**Search among elemental crystals for a target Fermi velocity**

Among 12 elemental crystals, one with a Fermi velocity of 4.16 ×10⁵ m/s is sought. The tolerance is 0.50 ×10⁵ m/s. Candidates are calculated one after another with LDA in SIESTA. The following table gives the volume per atom of each candidate. The values come from earlier calculations.

```
candidate  structure  volume per atom (Å³)
Fe               hcp                 9.584
In            I4/mmm                25.130
Tl               bcc                27.717
Zr               fcc                21.698
Tc               fcc                13.934
Hf               fcc                20.671
Cu               hcp                10.838
Se             Pm-3m                22.302
Al               hcp                15.837
Pd               fcc                14.060
Pd               hcp                14.243
V                bcc                12.669
```

The choice of candidates is guided by earlier results. For elemental crystals, those with a larger volume per atom mostly have a higher Fermi velocity. The first candidate is Al. Its Fermi velocity comes out as 15.00 ×10⁵ m/s. The result is too high. So the search turns to a smaller volume per atom. The choice is Cu, at 10.838 Å³. Its result is 10.13 ×10⁵ m/s. Too high a value calls for a smaller volume per atom. The next candidate is Fe, at 9.584 Å³. The result is 3.94 ×10⁵ m/s. The result matches the target of 4.16 ×10⁵ m/s within the tolerance. The search ends with this crystal.